Target: a minimum optical phonon frequency of 33.1 cm⁻¹ for ZrTiS4 (P-3m1), within 0.5 cm⁻¹. The shear strain between [0001] and [1-100] is varied, and each run is calculated with PBE+D3(BJ) in GPAW 26.7.0. Results can be obtained for 0, +1.8, +3.6 and +5.4 %, but not for intermediate or other settings.

We start at 0 % and obtain 38.0 cm⁻¹.

With the value of the first run too high at the extreme setting, the search can proceed in one direction only. It continues with +3.6 %, giving 33.0 cm⁻¹.

This satisfies the target within tolerance, and the search ends.

Exactly 33.1 cm⁻¹ corresponds, by interpolation, to about +3.53 %.